Among 14 point defects in crystals that contain phosphorus, one is sought whose maximum gap near the Fermi level equals 3.84 eV within 0.10 eV. Each candidate is calculated in turn with PBEsol in Quantum ESPRESSO 7.5. From earlier calculations, the distance to the site's neighbours is known for every candidate. The values are shown below.

```
candidate,crystal structure,defect,mean distance to neighbours (Å)
AlIn5As3P3,P3m1,"Mg-doped, cell of 36 atoms",2.52
AlInAsP,Pmm2,"Zn-doped, cell of 24 atoms",2.39
AlInP2,R3m,"Hg-doped, cell of 28 atoms",2.50
Al2Ga3InP6,Pmm2,"Cd-doped, cell of 24 atoms",2.50
Al2AsP,R3m,"S-doped, +1.5% biaxial strain in the (0001) plane, cell of 28 atoms",2.45
GaP,zinc blende,6.25% Ge,2.40
NaPN2,I-42d,"Ge-doped, cell of 32 atoms",1.83
AlGaAsP,P3m1,"Ge-doped, cell of 36 atoms",2.42
AlGa2P3,Imm2,16.7% S,2.43
BP,zinc blende,"S-doped, cell of 54 atoms",1.98
Ga6AsP5,P3m1,"Se-doped, cell of 36 atoms",2.53
AlGaInP3,P3m1,"Pb-doped, cell of 24 atoms",2.64
Al2GaP3,P3m1,"Hg-doped, cell of 24 atoms",2.50
AlGa2As2P,I-4m2,"Hg-doped, cell of 30 atoms",2.58
```

The choice is guided by earlier results for point defects in crystals that contain phosphorus, in which a larger distance to the site's neighbours was mostly accompanied by a smaller maximum gap near the Fermi level.

Starting with Pb-doped AlGaInP3, the search obtains a maximum gap near the Fermi level of 0.40 eV.

The result lies below the target, so the search turns to Ge-doped NaPN2, whose distance to the site's neighbours of 1.83 Å is smaller. Its calculated value is 4.56 eV.

The last two results, joined by a straight line, indicate a distance to the site's neighbours of about 1.97 Å. The next candidate is therefore S-doped BP, whose distance to the site's neighbours of 1.98 Å is closest, and the calculation gives 1.05 eV.

The search ended without a match. Judging from the results so far and the rule that guided the search, the sought crystal should have a distance to the site's neighbours between 1.83 Å and 1.98 Å, but none of the untried candidates falls in that range. The closest result, 4.56 eV, belonged to Ge-doped NaPN2.